### Adjusting strain along [0001] under uniaxial stress to reach a target mean nearest-neighbour distance in Ti4WC5 (R-3m)

At which strain along [0001] under uniaxial stress does the mean nearest-neighbour distance of Ti4WC5 (R-3m) reach 2.1609 Å, within 0.0004 Å? Calculations with SevenNet-0 in SevenNet answer the question. Calculations are available only at -1, 0, +1 and +2 %.

The search begins at 0 %, which gives 2.1634 Å.

The value found up to this point is too high. Stretching a crystal usually moves its atoms apart, so the search moves to −1 %, where the result is 2.1610 Å.

The target is reached within the tolerance, and the search finishes here.